### The elastic constant C11 of crystals that contain tin and the selection of a candidate

The question here is which of 13 crystals that contain tin has an elastic constant C11 of 200 GPa, within 7 GPa. The elastic constant C11 is calculated for one candidate at a time with PET-MAD-S 1.6 in UPET.

Values of the volume per atom, known from earlier calculations, are collected below for all candidates.

| candidate | structure | volume per atom (Å³) |
|---|---|---|
| LaSnPb2 | P4/mmm | 29.248 |
| Hg3Pt2Sn | R3m | 22.502 |
| Ge5SnN8 | I-4 | 11.877 |
| SnPbBiAs | R3m | 37.148 |
| Sc2AgSnN4 | P-6m2 | 13.818 |
| K2SnPbH6 | P4/mmm | 17.274 |
| Si14GeSn | P-42m | 21.114 |
| RuSn2 | I4/mcm | 19.509 |
| Si4GeSnC2 | P3m1 | 16.682 |
| Si5Ge2SnC4 | P3m1 | 14.285 |
| Cu3Au2PdSn6 | R3 | 20.358 |
| Si3Sn4Pb9 | P3m1 | 35.598 |
| Ti12GaIn2Sn | P-6m2 | 17.527 |

Among crystals that contain tin, a larger volume per atom has mostly gone with a lower elastic constant C11 in earlier results, and the choice of candidates follows this.

1. First, Si3Sn4Pb9 is calculated, giving an elastic constant C11 of 58 GPa.
2. Since the value is too low, a crystal with a smaller volume per atom is chosen next. This is Cu3Au2PdSn6, with 20.358 Å³, and it gives 112 GPa.
3. Too low a result points to a smaller volume per atom, and Sc2AgSnN4, at 13.818 Å³, is calculated next, yielding 197 GPa.

This crystal is therefore the one that was sought.